**Setting the volume per atom of ZrC (rock salt) through the share of Zr replaced by Ti**

The target is a volume per atom of 11.71 Å³ for ZrC (rock salt), with a tolerance of 0.10 Å³. The share of Zr replaced by Ti is varied between runs, each calculated with PBE in ABINIT 10.8.3. At settings other than 0, 25, 50, 75 and 100 %, no runs could be done.

The search begins at 100 %, where the result is 10.17 Å³. The value from the first run is too low, and that run used the extreme setting. Accordingly, the search continues on the one remaining side with 50 %, which gives 11.73 Å³. This result is close enough to the target of 11.71 Å³, so the search stops here, after two runs in total.